Here 9 films with (10-10) faces are checked one at a time for an ionisation energy of 4.60 eV, to within 0.07 eV, using PBE in SIESTA. The geometries used here had been relaxed with PBEsol first.

We have the band gap for all candidates from earlier calculations. They are listed here.

```
candidate          crystal structure                   film  band gap (eV)
Al6SeC3S2(10-10)                P31m                 10.4 Å            1.5
ScAl2Ga3N6(10-10)               P31m                  9.7 Å            2.4
InN(10-10)                  wurtzite                  6.1 Å            0.8
AlAs(10-10)                 wurtzite                  6.9 Å            1.6
ScInN2(10-10)                   R-3m                  3.8 Å            0.5
LiNbS2(10-10)               P6_3/mmc                  5.8 Å            0.2
Sc2InN3(10-10)                 P-3m1                 14.0 Å            0.4
Al2BN3(10-10)                      –  8 Å, B at the surface            3.4
TaSiC2(10-10)                 P6_3mc                  5.5 Å            0.2
```

We can use a trend seen before in films with (10-10) faces: a larger band gap mostly comes with a higher ionisation energy. It points to the next candidate.

1. The search opens with InN(10-10), whose ionisation energy is 5.07 eV.
2. Since the result is too high, we turn to LiNbS2(10-10), which has a smaller band gap (0.2 eV). It gives 4.56 eV.

This crystal meets the target, and we stop.